Point defects in crystals that contain molybdenum: selection by substitution energy

Goal: a substitution energy of -0.42 eV, within 0.08 eV, among 11 point defects in crystals that contain molybdenum. Method PET-OMAD-S+D3(BJ), program UPET 0.3.1, one crystal per run. Known values of distance to the site's neighbours from previous calculations, per candidate:

```
candidate	crystal structure	defect	mean distance to neighbours (Å)
WMoSe4	P-6m2	S-doped, cell of 24 atoms	2.3946
WMoS4	P-6m2	Sb-doped, cell of 24 atoms	2.5273
Mo2TeSe3	P3m1	As-doped, −1.5% biaxial strain in the (0001) plane, cell of 54 atoms	2.5584
MoTeSe	P-3m1	Bi-doped, cell of 24 atoms	2.8070
WMoSeS3	Pm	P-doped, cell of 24 atoms	2.4264
Mo2SeS3	P3m1	Cl-doped, cell of 24 atoms	2.4527
WMo3S8	Pmm2	P-doped, cell of 24 atoms	2.4312
WMoTe2Se2	P3m1	Br-doped, cell of 24 atoms	2.5608
CdMoTeO6	P-42_1m	Zn-doped, cell of 36 atoms	2.0034
MoSeS	P-6m2	As-doped, cell of 24 atoms	2.5437
W3MoS8	Imm2	V-doped, cell of 24 atoms	2.3256
```

Guide for the search: in earlier results for point defects in crystals that contain molybdenum, substitution energy mostly rises with distance to the site's neighbours, a larger distance to the site's neighbours going with a higher substitution energy.

The first candidate, P-doped WMo3S8, gives 1.54 eV. Above target. The next candidate, V-doped W3MoS8, has a smaller distance to the site's neighbours of 2.3256 Å and returns -0.41 eV. Accepted as the crystal looked for. Total: two runs.